# Screening point defects in crystals that contain tin by substitution energy

Among 15 point defects in crystals that contain tin, we seek one with a substitution energy of -0.29 eV, allowing a deviation of 0.05 eV. Each candidate is calculated separately with PBEsol, using CP2K. The following table lists the candidates together with their change in volume per atom, which earlier calculations had already provided.

\begin{tabular}{lrrr}
\hline
candidate & crystal structure & defect & change in volume (\%) \\
\hline
ZnSnP2 & I-42d & Lu-doped, cell of 40 atoms & 0.375 \\
ZrHfSn2S8 & C2/m & Se-doped, cell of 24 atoms & 0.795 \\
PtSn2 & fluorite & Au-doped, cell of 24 atoms & 1.288 \\
Ge3Sn & R3m & Si-doped, +0.5\% biaxial strain in the (0001) plane, cell of 28 atoms & -0.282 \\
TiSnS4 & Imma & Bi-doped, cell of 36 atoms & 1.988 \\
InNi3Sn2 & P6/mmm & Mg-doped, cell of 36 atoms & -0.224 \\
SnSe & rock salt & Pb-doped, cell of 32 atoms & 0.487 \\
LaSn3 & Cu3Au type & Sb-doped, cell of 32 atoms & -0.020 \\
Sn3PbTe4 & Cmmm & Bi-doped, cell of 32 atoms & 0.411 \\
Ti2SnC & P6\_3/mmc & In-doped, +1.6\% biaxial strain in the (0001) plane, cell of 32 atoms & 0.168 \\
Si2GeSn & Pmm2 & Al-doped, cell of 24 atoms & 0.739 \\
CdSnSb2 & R3m & Ga-doped, cell of 28 atoms & -0.969 \\
CdAg2SnSe2S2 & Fmm2 & As-doped, cell of 32 atoms & 0.546 \\
Cu2HgSnSe4 & I-42m & In-doped, cell of 40 atoms & -0.489 \\
Si2Ge3Sn & P3m1 & As-doped, cell of 24 atoms & 0.385 \\
\hline
\end{tabular}

For point defects in crystals that contain tin, earlier results show that the change in volume per atom and the substitution energy mostly rise together, with a larger change in volume per atom usually meaning a higher substitution energy. This pattern guided which candidates were tried.

1. Calculating In-doped Ti2SnC first yields a substitution energy of -0.03 eV.
2. Being above the target, this calls for a smaller change in volume per atom. The next candidate is therefore Mg-doped InNi3Sn2, whose change in volume per atom of -0.224 % leads to 0.07 eV.
3. The result for Mg-doped InNi3Sn2 moved away from the target, against the rule of thumb, which shows that the change in volume per atom is not all that matters. The search continues from here. Since the value lies above the target, the search moves to a smaller change in volume per atom and takes In-doped Cu2HgSnSe4 (-0.489 %), which yields -0.32 eV.

That result matches the target of -0.29 eV, so this crystal is the one that was sought.